# Tuning the density of TiC (rock salt) by pressure

At which pressure does the density of TiC (rock salt) reach 5.141 g/cm³, within 0.008 g/cm³? Calculations with PBEsol in the unnamed code answer this. Calculations can be done at 0, 3, 6 and 9 GPa and at no other setting.

The first run, at 0 GPa, gives 5.026 g/cm³. It is known that pressure raises the density. With the current value too low, the search continues at 3 GPa, which yields 5.081 g/cm³. A straight line through the last two runs reaches the target at about 6.3 GPa. The nearest setting available is 6 GPa, which gives 5.135 g/cm³. This is within the tolerance, and the search ends.